For Al2TeC (R3m), runs with PBEsol in the unnamed code search for the thickness of a film with (11-20) faces that brings the surface energy to 0.809 J/m², within 0.020 J/m². Runs are possible only at 5.4, 7.2, 9 and 10.8 Å.

With 10.8 Å as the starting point, the value is 0.455 J/m². Too low: that was the outcome of the first run, made at the end of the available range. With the search now confined to one side, 9 Å is tried next and gives 0.526 J/m². Not yet far enough. At 7.2 Å, further along, the value is 0.588 J/m². Still short of the target, so the search continues to 5.4 Å: 0.810 J/m². This falls within the tolerance, so the search for 0.809 J/m² ends with four runs.